Reaching a target in-plane stress in Ge3Sn4 (C2/m) by adjusting the biaxial strain in the (010) plane

Which biaxial strain in the (010) plane gives Ge3Sn4 (C2/m) an in-plane stress of −1.0 GPa, within 0.1 GPa? Calculations with PBE, carried out in GPAW 26.7.0, settle this. Runs can be carried out at -2.4, -1.2, +1.2 and +2.4 %, and at no other setting.

The initial run is made at +2.4 % and gives 0.5 GPa. So far the value is too high. The relevant fact is that more stretching needs more tensile stress. Accordingly, +1.2 % is tried next. Its result is 0.4 GPa.

The value moved toward the target but did not reach it. A run further along, at −1.2 %, gives −0.6 GPa. A linear estimate from the last two results points to about −2.2 %. The closest setting that can be used is −2.4 %. It yields −1.0 GPa. This result is within the tolerance. No further run is needed.